Goal: the pressure that brings the minimum direct gap of Au2S (Pn-3m) to 2.386 eV, within 0.010 eV. Each run is a calculation with r2SCAN in VASP. The calculations can be set up at 0, 1, 2 and 4 GPa, and at no other settings.

The run at 2 GPa comes out at 2.331 eV. Too low so far. Since a single run gives no direction, a second one follows at 1 GPa, with 2.382 eV. With 2.382 eV at 1 GPa, the target of 2.386 eV is met. The search used two runs.